We search 10 crystals of space group R3m that contain nitrogen for an elastic constant C11 of 136 GPa, within 20 GPa. Each candidate is calculated in turn with PET-MAD-S 1.6 in UPET. Earlier calculations give the formation energy for each candidate. These values are listed below.

| candidate | formation energy (eV/atom) |
|---|---|
| ZrSi4GeN8 | -0.86 |
| CaScGaN2 | -1.17 |
| Y2ScAlN4 | -1.76 |
| AlInSbN | -0.10 |
| Ga3In2As4N | -0.29 |
| InBAsN | -0.19 |
| Y2Sc4InN7 | -1.80 |
| ZrGe2N4 | -0.48 |
| Si4GeSnN8 | -0.64 |
| GaIn6As5N2 | -0.14 |

Earlier results for crystals of space group R3m that contain nitrogen show that those with a higher formation energy mostly have a lower elastic constant C11. This guides the choice.

The first candidate is Y2ScAlN4. Its elastic constant C11 comes out at 312 GPa. The result exceeds the target. We move to CaScGaN2, with a higher formation energy of -1.17 eV/atom, and get 239 GPa. Drawing a straight line through the last two results gives a formation energy near -0.34 eV/atom. Next is Ga3In2As4N, with -0.29 eV/atom. It gives 123 GPa. This is the crystal sought. The search ends after three runs.